## Tuning the maximum zone-centre phonon frequency without LO shift of AlN (wurtzite) through the biaxial strain in the (0001) plane

The task was to set the biaxial strain in the (0001) plane so that AlN (wurtzite) had a maximum zone-centre phonon frequency without LO shift of 709.59 cm⁻¹, within 0.90 cm⁻¹. Calculations with PBEsol in Quantum ESPRESSO 7.5 answered it. Runs were possible only at -0.75, 0, +0.75 and +1.5 %.

At 0 %, the first run gave 715.57 cm⁻¹. This was too high. With one run only, the direction was unknown. A run at +0.75 % gave 709.46 cm⁻¹. The target was 709.59 cm⁻¹, and this result fell within the tolerance. The search ended. An interpolation between the runs placed exactly 709.59 cm⁻¹ at about +0.734 %.